To find the biaxial strain in the (0001) plane at which the volume per atom of Ga3InSeS3 (P3m1) comes to 22.31 Å³ within 0.04 Å³, we ran LDA calculations in GPAW. Runs were only possible at -0.8, 0, +0.8 and +1.6 %.

The first run, at 0 %, gave 22.52 Å³. Because stretching a crystal usually gives it more volume and the last result was too high, the next setting followed directly: −0.8 %. Its run gave 22.28 Å³. That result met the target of 22.31 Å³, and no further runs were made. Between the runs, interpolation placed exactly 22.31 Å³ at about −0.700 %.